# Finding the strain along [0001] under uniaxial stress that gives ZrTe (WC type) the wanted volume per atom

This memo tracks a search on ZrTe (WC type). The strain along [0001] under uniaxial stress is varied until the volume per atom is 24.16 Å³ within 0.01 Å³. All runs use PBE in GPAW. The calculations cover -2.4, -1.2, 0, +1.2 and +2.4 %. No other settings are available.

We begin at 0 % and get 24.12 Å³. It is known that stretching a crystal usually gives it more volume. The value is too low, so +2.4 % is the next setting. It gives 24.22 Å³.

By a straight line through the last two results, the target lies at about +1.0 %. Closest setting: +1.2 %. It gives 24.16 Å³. That meets the target of 24.16 Å³ within the tolerance. No further runs are needed.

For reference, each run is listed below in sequence.

\begin{tabular}{lr}
\hline
strain (\%) & volume per atom (Å³) \\
\hline
0 & 24.12 \\
2.4 & 24.22 \\
1.2 & 24.16 \\
\hline
\end{tabular}